For GaSb (zinc blende), which biaxial strain in the (001) plane gives a volume per atom of 29.73 Å³ within 0.07 Å³? Calculations with SevenNet-l3i5 in SevenNet decide. Only the settings -2, -1, 0, +1 and +2 % are available for calculation.

First result, at 0 %, is 29.32 Å³. The value so far is too low. Since stretching a crystal usually gives it more volume, the next setting is +2 %, on the side this indicates. It gives 30.05 Å³.

A straight line through the last two runs reaches the target at about +1.1 %. The nearest available setting is +1 %, which gives 29.68 Å³. This is within the tolerance, and the search ends.

Each run described above appears below, listed in the order it was made.

```
strain (%),volume per atom (Å³)
0,29.32
2,30.05
1,29.68
```